At which pressure does the maximum atomic spin moment of CrFe4SiB2 (I4/mcm) come to 1.166 μB, to within 0.010 μB? Calculations with PBE in VASP 6.6.1 are used to find out. The crystal structures had been relaxed with PBEsol before these calculations. Settings other than 0, 2.5, 5 and 10 GPa cannot be run.

The search starts at 0 GPa, with a result of 1.380 μB.

Because the first run was made at an end setting and gave a value above the target, the search can continue on one side only. The next run uses 5 GPa and gives 1.289 μB.

The linear estimate is 11.8 GPa. The next run is therefore at 10 GPa, and it gives 1.171 μB.

This is within the tolerance, and the search ends.